# Finding the pressure that gives GaCo (CsCl type) a chosen volume per atom

For GaCo (CsCl type), we search for the pressure that gives a volume per atom of 10.91 Å³ within 0.04 Å³. The calculations use r2SCAN in GPAW 26.7.0. The available settings are 0, 5, 10, 15 and 20 GPa, and no others.

The first run, at 0 GPa, gives 11.60 Å³. So far the result is too high, and pressure lowers the volume per atom. The search therefore continues with 10 GPa and obtains 11.10 Å³. A straight line through the last two runs reaches the target at about 13.8 GPa. The nearest available setting is 15 GPa, and it gives 10.89 Å³. This is close enough to the target of 10.91 Å³, which ends the search after three runs.